In this example, the biaxial strain in the (0001) plane is sought at which the density of Ti2BrN (P-6m2) reaches 5.86 g/cm³, within 0.02 g/cm³. The question is answered by calculations with PBEsol in the unnamed code. It should be kept in mind that runs are possible at -2, -1, 0, +1 and +2 % and at no other settings.

The search is started at 0 %, where 5.99 g/cm³ is obtained. A value that is too high has been obtained. As stretching a crystal usually lowers its density, the next run is made at +2 %. This run yields 5.80 g/cm³. By a linear estimate through the last two points, about +1.4 % would be needed. The run is therefore made at +1 %, the nearest available setting, and gives 5.89 g/cm³. For the target of 5.86 g/cm³, the two neighbouring settings +1 % and +2 % bracket the value, but each misses it by more than the tolerance. The closest result is therefore taken: 5.89 g/cm³, obtained with +1 %. A linear estimate places the target at about +1.3 %.

The table below summarises the runs described above, listed in the order in which they were performed.

| strain (%) | density (g/cm³) |
|---|---|
| 0 | 5.99 |
| 2 | 5.80 |
| 1 | 5.89 |